### Adjusting the strain normal to the plane of SiSn3O8 (C2/m) by varying the biaxial strain in the (001) plane

This section shows how the biaxial strain in the (001) plane needed for a strain normal to the plane of 1.201 % in SiSn3O8 (C2/m) can be found by calculation. We accept a deviation of 0.100 % and use PBEsol in VASP 6.6.1. The calculations can be carried out only at the following settings: -1, -0.5, +0.5 and +1 %.

A first calculation is made at +0.5 %. The result is -0.579 %. The value so far is too low. We know that a crystal that is stretched in a plane usually gets thinner across it, so the next setting to try is -0.5 %. It gives 0.579 %. A linear estimate from the last two runs places the target near -1.04 %. The closest setting we can use is -1 %, and there the result is 1.166 %. This is within the tolerance of the target, so the search ends here after three runs.